This study seeks the pressure that brings the lattice parameter a of CsCl (rock salt) to 6.50 Å, within 0.03 Å, by means of PBE calculations with SIESTA 5.4.2. The available runs are restricted to settings of 0, 2, 4 and 6 GPa.

The first run, at 0 GPa, gives 7.07 Å.

The current value is too high. As pressure usually shortens the lattice parameters, the appropriate next setting is 2 GPa, for which the calculation returned 6.80 Å.

From a linear estimate through the last two points, the target is expected near 4.2 GPa. We therefore run at 4 GPa, the closest available setting, and obtain 6.64 Å.

A linear estimate from the last two runs gives about 5.7 GPa. The nearest setting that can be used is 6 GPa, yielding 6.51 Å.

The result agrees with the target of 6.50 Å within the tolerance, which concludes the search.